**Share of Te replaced by Se needed for a given lattice parameter a in Bi2Sb2Te3S3 (Cm)**

Which share of Te replaced by Se gives Bi2Sb2Te3S3 (Cm) a lattice parameter a of 14.78 Å, within 0.02 Å? Runs with PBE+D3(BJ) in VASP 6.6.1 settle it. Calculations can be done at 0, 33.3, 66.7 and 100 % and at no other setting.

First run: 33.3 %, result 14.81 Å. The result is too high, and a single run cannot tell which way to move. At 66.7 % it is 14.77 Å.

The result lies within the tolerance, so no further run is needed. Between the runs, the target of 14.78 Å lies at about 58.4 %.